Goal: an in-plane stress of 0.890 GPa for TmYAg2 (Heusler), within 0.200 GPa, by adjusting the biaxial strain in the (111) plane. Calculations: PBE, VASP 6.6.1. I have -1.5, -0.75, +0.75 and +1.5 % to choose from when setting up runs, and nothing in between.

The first run, at -0.75 %, gives -0.829 GPa.

The result so far is too low. Since more stretching needs more tensile stress, I moved to +0.75 %, which gives 0.880 GPa.

That is within the tolerance, so the search ends here.